Calculations with PBEsol in Quantum ESPRESSO 7.5 are used to find the biaxial strain in the (100) plane that gives GaInAsP (Pm) a band gap of 0.361 eV, with a tolerance of 0.007 eV. Runs are available at -1.2, 0, +1.2 and +2.4 % and at no intermediate or further settings.

At 0 %, the first calculation gives 0.340 eV. The result is too low. A second run at +2.4 % is needed to see the direction of the change and gives 0.210 eV. The value moved away from the target. The next run is therefore at -1.2 %, on the opposite side, and gives 0.359 eV. This is sufficiently close to the target of 0.361 eV, so the search ends after three runs.